# Rb (bcc): finding the pressure that gives the wanted elastic constant C11

I want to know at which pressure the elastic constant C11 of Rb (bcc) reaches 10 GPa, within 1 GPa. I answer this with PET-OMAD-S calculations in UPET. The available runs cover 0, 2, 4 and 6 GPa and nothing in between.

At 0 GPa the result is 4 GPa.

My first run used a setting at one end of the available range, and the value came out too low. That left only the settings on one side. I ran 2 GPa next, and it gave 10 GPa.

This lies close enough to the target of 10 GPa, and I stopped after two runs.